**Tuning the volume per atom of Ga2CuPS2 (I-4m2) through the strain along [001] under uniaxial stress**

To find the strain along [001] under uniaxial stress at which Ga2CuPS2 (I-4m2) attains a volume per atom of 19.184 Å³, within 0.010 Å³, we performed a series of AM05 calculations with VASP. Since runs are possible only at 0, +1.5, +3 and +4.5 %, the answer is restricted to these values.

The search started from +1.5 %, which gives a value of 19.090 Å³. It is known that stretching a crystal usually gives it more volume. As the current result was too low, this pointed to +3 % as the next setting, and the run there gave 19.183 Å³. This is close enough to the target of 19.184 Å³ to fall within the tolerance, which ended the search.